The search determines the pressure at which the density of ZrN (rock salt) reaches 7.47 g/cm³ to within 0.02 g/cm³, using r2SCAN calculations in the unnamed plane-wave code. The runs are restricted to -2, -1, 0, 1.8, 3, 4.2, 7, 9, 15, 18, 30, 45, 50, 60, 75 and 100 GPa.

The first run, at 15 GPa, gives 7.63 g/cm³. The result is too high, and because pressure raises the density, the correction points toward 1.8 GPa. The run there gives 7.29 g/cm³.

By a straight line through the two latest runs, the target lies at about 8.8 GPa, so 9 GPa is next, giving 7.48 g/cm³. As this lies within the tolerance, no further runs are needed. The search took three runs.